For CaO (rock salt), the strain along [110] under uniaxial stress is varied until the volume per atom reaches 13.694 Å³ within 0.020 Å³, with each run calculated by r2SCAN in the unnamed plane-wave code. At settings other than -2.4, -1.2, 0, +1.2 and +2.4 %, no runs could be done.

The first run, at 0 %, gives 13.779 Å³.
Up to this point the value was too high. It is known that stretching a crystal usually gives it more volume, so the search moved to −2.4 % and obtained 13.593 Å³.
The last two runs give a linear estimate of about −1.1 %. The nearest setting to this is −1.2 %, where the result is 13.686 Å³.
This is within the tolerance, so the search ended after three runs.